We want to find the shear strain between [0001] and [1-100] at which Ru (hcp) has a mean nearest-neighbour distance of 2.6073 Å, allowing 0.0020 Å either way. Each run is a calculation with EAM in LAMMPS. Runs are available at 0, +1.12, +2.25 and +3.38 % and at no other settings.

To begin, we try +1.12 %. The result is 2.6380 Å.

We are above the target, so we need a second point to see the trend. At +2.25 % we get 2.6227 Å.

Drawing a straight line through the last two results, we expect the target near +3.4 %. We run at +3.38 %, the closest setting we can use, and get 2.6070 Å.

We are now close enough to the target of 2.6073 Å, and the search is complete after three runs.